The goal is to find the biaxial strain in the (0001) plane at which the in-plane stress of GeBiSb3Te7 (P3m1) comes to 0.6 GPa, give or take 0.1 GPa. The tool for this is r2SCAN+rVV10, run in VASP 6.6.1. Runs were possible at a fixed set of values, namely -1.5, -0.75, +0.75 and +1.5 %.

A first run at -0.75 % returns -0.6 GPa. A known effect guides the next step: more stretching needs more tensile stress. The value so far is too low. So the search moves to +1.5 %. That run gives 1.1 GPa. Drawing a straight line through the last two results points to about +0.84 %. The closest setting we can use is +0.75 %. It gives 0.6 GPa. This meets the target closely enough, and the search ends.